# Target electron affinity within films with (010) faces that contain sulfur

The question is which of 8 films with (010) faces that contain sulfur has an electron affinity of 3.5 eV, within 0.1 eV. The electron affinity is calculated for one candidate at a time with PBEsol in VASP 6.6.1. The band gap of every candidate is known from earlier calculations. It is listed below.

```
candidate       crystal structure    film  band gap (eV)
Zn4SeS3(010)                   Cm   5.8 Å           2.65
InBiS3(010)                P2_1/m   3.9 Å           2.11
Ge2TeS(010)                    Cm  10.0 Å           0.54
CdSbS2Br(010)                C2/m   5.9 Å           1.00
Mg5Se2S3(010)                  Cm   8.2 Å           2.96
MgCd3S4(010)               P2_1/m   7.6 Å           0.52
GaBSO2(010)                  Ima2  18.0 Å           1.20
Zn2CdHgS4(010)                 Cm   5.9 Å           2.01
```

This search draws on earlier results for films with (010) faces that contain sulfur. In those, the electron affinity was mostly smaller when the band gap was larger. The next candidate is chosen accordingly.

The search starts with Ge2TeS(010). The result is 4.2 eV. The value is too high. The search moves to a larger band gap. For GaBSO2(010), with 1.20 eV, the result is 5.0 eV. The step to GaBSO2(010) went the wrong way. The rule of thumb does not always hold. The band gap is one factor among others. Because the last result was too high, Mg5Se2S3(010), with a larger band gap of 2.96 eV, was calculated next and gave 3.3 eV. If the last two results are joined by a straight line, the target corresponds to a band gap of roughly 2.75 eV. Among those not yet calculated, Zn4SeS3(010) (2.65 eV) is nearest, and the result is 3.5 eV. The result for Zn4SeS3(010) is 3.5 eV. This satisfies the target. In total, four runs were needed.